Calculations with GFN1-xTB in tblite are used to identify the strain along [001] under uniaxial stress that brings the volume per atom of In2AsP (P-4m2) to 27.446 Å³, within 0.020 Å³. The set of permitted settings comprises 0, +1.5, +3 and +4.5 % and nothing beyond these.

An initial calculation at +1.5 % yields 27.324 Å³.

It is known that stretching a crystal usually gives it more volume. As the value at this stage is too low, the search proceeds to +4.5 %, which gives 27.491 Å³.

The last two runs, joined by a straight line, indicate the target at roughly +3.7 %. The closest setting that can be used is +3 %, where the result is 27.405 Å³.

The search ends without a setting that meets the tolerance. The target of 27.446 Å³ falls between the values obtained for +3 % and +4.5 %, two neighbouring settings, and the nearer result is that of +3 %, namely 27.405 Å³. Interpolating linearly between them gives an estimate of about +3.7 %.